I wanted to find the strain along [0001] under uniaxial stress at which LiTaO3 (R3c) has a volume per atom of 10.46 Å³, give or take 0.01 Å³, and used PBEsol in VASP 6.6.1 to get there. My runs are limited to -1.6, -0.8, 0, +0.8 and +1.6 %, with nothing in between.

At 0 % the first calculation gives 10.53 Å³. The current value is too high. I went to -0.8 % because stretching a crystal usually gives it more volume, and that run returned 10.49 Å³. A straight line through the last two runs reaches the target at about -1.40 %. The nearest setting I can use is -1.6 %, which gives 10.46 Å³. That meets the target within the tolerance, after three runs.